Share of Cl replaced by F as a control parameter for the mean nearest-neighbour distance of LiCl (rock salt)

For LiCl (rock salt), the share of Cl replaced by F required to bring the mean nearest-neighbour distance to 2.29 Å, within 0.03 Å, was established by a series of LAK calculations with VASP. No runs are possible at settings other than 0, 25, 50, 75 and 100 %.

A first run at 75 % gave 2.19 Å. The first result is below the target, so a second point at 25 % was calculated to find the direction of change. A value of 2.46 Å was obtained. A linear estimate from the previous two runs suggests 56 %. Accordingly, 50 % was chosen as the nearest available setting, yielding 2.28 Å. The deviation from the target of 2.29 Å is smaller than the tolerance, and the search was stopped at this point.